We look for a crystal with a mean nearest-neighbour distance of 2.738 Å, allowing 0.030 Å. There are 10 candidates, all crystals that contain copper. The calculations use r2SCAN-L in VASP, one candidate at a time.

The table below gives the known mean atomic mass of each candidate.

\begin{tabular}{lr}
\hline
candidate & mean atomic mass (u) \\
\hline
Cd4CuPt (P4/mmm) & 118.04 \\
MgCuO2 (P4/mmm) & 29.96 \\
CaCuO2 (P4/mmm) & 33.91 \\
SrCuO2 (P4/mmm) & 45.79 \\
Cu3N (ReO3 type) & 51.16 \\
Cu3AgPt2 (P3m1) & 114.78 \\
Ga2Cu3Ag (P3m1) & 72.99 \\
Nb3AlCu2 (P4/mmm) & 72.13 \\
CuScO2 (R-3m) & 35.12 \\
AlCu2Mo3 (P4/mmm) & 73.65 \\
\hline
\end{tabular}

We choose by mean atomic mass. For crystals that contain copper, a higher mean atomic mass has mostly gone with a larger mean nearest-neighbour distance.

CuScO2 is calculated first. Its mean nearest-neighbour distance is 1.906 Å.

The value is too low. A higher mean atomic mass should help, so we try Cu3AgPt2 (114.78 u). It gives 2.626 Å.

This is too low, so we need a higher mean atomic mass. Cd4CuPt has 118.04 u. Its result is 2.741 Å.

The result meets 2.738 Å. This is the crystal we sought, found after three runs.